### Screening crystals of space group P4/mmm by bulk modulus

Here is the search for a bulk modulus of 62.6 GPa, within 7.0 GPa, among 10 crystals of space group P4/mmm. Each candidate was calculated in turn with PBEsol in VASP 6.6.1.

The table below collects the volume per atom of the candidates from earlier calculations.

| candidate | volume per atom (Å³) |
|---|---|
| MgZr2P3Cl | 20.0 |
| Ba2HfTiO6 | 13.5 |
| SrMgSe2 | 25.7 |
| Al2TeS | 21.0 |
| Co2NiSi3 | 10.6 |
| TaAu | 17.0 |
| Mg3BN3 | 10.6 |
| NiSi | 11.0 |
| YSc5N6 | 11.8 |
| LaPbTe2 | 33.5 |

The guide here was a trend from earlier results for crystals of space group P4/mmm, in which a larger volume per atom mostly comes with a lower bulk modulus.

1. Mg3BN3 came first and gave 120.9 GPa.
2. Since the result was too high, I moved to a crystal with a larger volume per atom, TaAu (17.0 Å³), and got 219.5 GPa.
3. Contrary to the rule of thumb, TaAu ended up further from the target, so other things besides the volume per atom matter too. With the result too high, LaPbTe2 came next because of its larger volume per atom (33.5 Å³). It gave 50.7 GPa.
4. Since the result was too low, I moved to a crystal with a smaller volume per atom, SrMgSe2 (25.7 Å³), and got 51.8 GPa.
5. To bring the value up, I chose Al2TeS, with a smaller volume per atom of 21.0 Å³, and it gave 67.3 GPa.

So the answer is Al2TeS, at 67.3 GPa. It took five runs.